**Determination of the biaxial strain in the (10-10) plane at which La2O3 (P-3m1) attains a specified in-plane stress**

The biaxial strain in the (10-10) plane at which the in-plane stress of La2O3 (P-3m1) reaches −2.63 GPa, within 0.40 GPa, is sought. It is determined by calculations with LDA in VASP. Runs are limited to the following settings: -2.4, -1.2, +1.2 and +2.4 %.

The search is begun at −2.4 %, where −3.69 GPa is found. A value that is too low has been obtained up to this point. Given that more stretching needs more tensile stress, the next run is made at +1.2 %. The result is 1.57 GPa. From a straight line through the two latest points, the target is expected at about −1.7 %. A run at −1.2 %, the nearest possible setting, gives −1.76 GPa. The search ends without a suitable setting. The neighbouring settings −2.4 % and −1.2 % give results on either side of the target, −2.63 GPa, and both lie outside the tolerance. The nearest result, −1.76 GPa, belongs to −1.2 %. Linear interpolation places the target at about −1.7 %.